## The volume per atom of Y2Se2S (P-6m2) as a function of biaxial strain in the (0001) plane

At what biaxial strain in the (0001) plane is the volume per atom of Y2Se2S (P-6m2) equal to 31.24 Å³, within 0.08 Å³? We settle this with PET-OMat-S calculations in UPET. Only the settings -1, 0, +1 and +2 % can actually be computed here.

We start at 0 % and get 30.09 Å³. So far the result is too low. We know that stretching a crystal usually gives it more volume. That points us to +1 %, and this run gives 30.63 Å³.

A linear estimate from the last two points puts the target near +2.1 %, so we run at +2 %, the closest setting, and get 31.19 Å³. That meets the target, so we stop after three runs.